At which pressure does the density of Sr2CaMoO6 (Fm-3m) reach 4.73 g/cm³, within 0.01 g/cm³? We answer this with CHGNet 0.3.0 calculations in the chgnet package. The search is limited to 0, 2, 4, 6 and 8 GPa. Runs at other settings are not possible.

Starting at 6 GPa yields 4.86 g/cm³. So far the result is too high. We know that pressure raises the density. This points to 4 GPa, which gives 4.79 g/cm³. A linear estimate from the last two runs points to about 2.3 GPa. We run the nearest setting, 2 GPa, and get 4.72 g/cm³. That is close enough to 4.73 g/cm³. The search stops after three runs.

Below is the full list of runs, in the order they were made.

```
pressure (GPa)  density (g/cm³)
6                          4.86
4                          4.79
2                          4.72
```